Here the biaxial strain in the (010) plane is varied until the density of Ge2N2O (Cmc2_1) comes to 4.522 g/cm³, allowing 0.010 g/cm³ either way. Each run is a PBE calculation in GPAW. Runs can be set up at -3, -2, -1 and 0 %, but not at any setting other than these.

At −3 % the result is 4.594 g/cm³. The value so far is too high. Since stretching a crystal usually lowers its density, the next setting to try is −2 %, which gives 4.519 g/cm³. This result is close enough to 4.522 g/cm³, and the search ends after two runs.